Setting the band gap of ZnAg2SnS4 (I-42m) through the choice of pressure

At which pressure does the band gap of ZnAg2SnS4 (I-42m) come to 2.42 eV, within 0.01 eV? This is determined with r2SCAN0 in VASP. All crystal structures were relaxed beforehand with HSE06. Runs exist for 0, 1.5, 3, 4.5 and 6 GPa and for no other setting.

A first run at 0 GPa gives 2.31 eV. The value from the first run, made at an extreme setting, is below the target. The search therefore moves to the settings on one side, starting with 1.5 GPa, which gives 2.35 eV. A linear estimate from the last two runs puts the target at about 4.1 GPa. The nearest setting available is 4.5 GPa, which gives 2.42 eV. This meets the target within tolerance, which ends the search.